### Ta3VO10 (Pm): band gap against pressure

Runs in VASP 6.6.1 with r2SCANh are used to find the pressure at which the band gap of Ta3VO10 (Pm) comes to 2.639 eV, to within 0.010 eV. The structures used here were relaxed in advance at the r2SCAN level. The choice is restricted to 0, 5, 10, 15 and 20 GPa.

At 0 GPa, the first calculation gives 2.529 eV. The first run used the setting at one end of the range, and its value was too low. Only settings on one side remain, so 10 GPa is next. It gives 2.645 eV.

That meets the target of 2.639 eV within the tolerance, so no further runs are needed. Interpolated between runs, the value would be exactly 2.639 eV at about 9.48 GPa.